Calculations with r2SCAN in VASP are carried out at several values of the thickness of a film with (11-20) faces until the density of states near the Fermi level of TaN (WC type) lies within 0.02 states/eV per atom of 0.36 states/eV per atom. Calculations are available at the following settings only: 4.4, 7.3, 10.2 and 13.2 Å.

The initial run is made at 7.3 Å and gives 0.49 states/eV per atom. This is too high, and a single run cannot show which way to move, so a second run is made at 13.2 Å. It gives 0.36 states/eV per atom. With 0.36 states/eV per atom at 13.2 Å, the result is within tolerance, and the search ends after two runs.